**Search over biaxial strain in the (001) plane for a given band gap of AlGaAsP (Pmm2)**

The aim of this series of runs is to find the biaxial strain in the (001) plane at which the band gap of AlGaAsP (Pmm2) reaches 1.451 eV, within 0.020 eV. Each run is an sX-LDA calculation in VASP 6.6.1. The crystal structures used here had already been relaxed with PBEsol before these calculations were run. Calculations in this data set can be run only at -3, -2, -1 and 0 %, and no intermediate settings are available.

The initial run is made at 0 % and gives 1.559 eV. The search began at one end of the settings, where the result turned out too high. Only one direction was left open after that, and the following run, at −1 %, gave 1.460 eV. The result falls within the tolerance around the target 1.451 eV, which ended the search after two runs.